Which strain along [110] under uniaxial stress gives Al3InAs4 (P-43m) a uniaxial stress of 1.061 GPa, to within 0.100 GPa? Runs with r2SCAN in VASP settle the question. For this task, you pick your runs from -1, -0.5, +0.5 and +1 % and from nothing else.

You start at -0.5 % and obtain -0.532 GPa.

So far the result is too low. We know that more stretching needs more tensile stress. This tells us which side to search, and the next run uses +0.5 %, which gives 0.532 GPa.

A straight line through the last two runs reaches the target at about +1.00 %. The nearest available setting is +1 %, which gives 1.048 GPa.

With this result the search is complete.